# Finding the pressure that gives Ba3HfTi2O9 (P4/mmm) a chosen lattice parameter c

At which pressure does the lattice parameter c of Ba3HfTi2O9 (P4/mmm) come to 11.8876 Å, within 0.0090 Å? I answered this with calculations using PBEsol in VASP. Only 0, 3, 6 and 9 GPa can be used as settings.

I started at 0 GPa, which gives 12.0751 Å. At this point the result was too high. It is known that pressure usually shortens the lattice parameters, so the next run used 3 GPa and gave 12.0099 Å. A straight line through the last two runs reaches the target at about 8.6 GPa. The nearest available setting is 9 GPa, which gives 11.8929 Å. This is within the tolerance of the target, so I stopped the search here.